Picking a candidate from crystals that contain erbium with a given net spin moment per atom outside the frozen 4f shells

Out of 9 crystals that contain erbium, the goal is one with a net spin moment per atom outside the frozen 4f shells of 2.815 μB, within 0.040 μB. Candidates are calculated one after another with PBE+U in VASP.

From earlier calculations we already know the volume per atom of each candidate:

```
candidate             volume per atom (Å³)
ErVO3 (Pnma)                          11.5
Ba2ErVO6 (Fm-3m)                      14.3
Eu2Er4Al2Si7 (C2/m)                   20.7
GdErSe3 (Pnma)                        25.0
SrErMn4O7 (Cmc2_1)                    14.9
EuErPd8B2 (P6/mmm)                    16.4
BaErFe4O7 (P1)                        14.3
Gd2ErAl9Ni6 (P6/mmm)                  16.0
GdErSn (P6_3/mmc)                     27.7
```

Looking at earlier results for crystals that contain erbium, the ones with a larger volume per atom mostly show a larger net spin moment per atom outside the frozen 4f shells, so the volume per atom serves as a guide in the choice.

For EuErPd8B2, the first one tried, the net spin moment per atom outside the frozen 4f shells is 0.586 μB.

That is too low, so the next candidate should have a larger volume per atom: GdErSn, with 27.7 Å³. It gives 2.803 μB.

So this crystal is the one, found after two runs.